In this part we want to find the share of Ga replaced by Al at which the formation energy of Nb3Ga3N8 (Pm) reaches -0.8292 eV/atom, within 0.0200 eV/atom. To answer this we ran calculations with SevenNet-l3i5 in SevenNet 0.13.0. Only the settings 0, 33.3, 66.7 and 100 % were possible for the runs.

The first run, at 100 %, gives -0.9723 eV/atom. The value from the first run, at the extreme setting, was too low. With only one direction left to go, we moved on to 66.7 %. This run gave -0.8265 eV/atom. This meets the target of -0.8292 eV/atom within the tolerance, which ends the search. To hit -0.8292 eV/atom exactly, interpolation between the runs suggests a setting of about 67.3 %.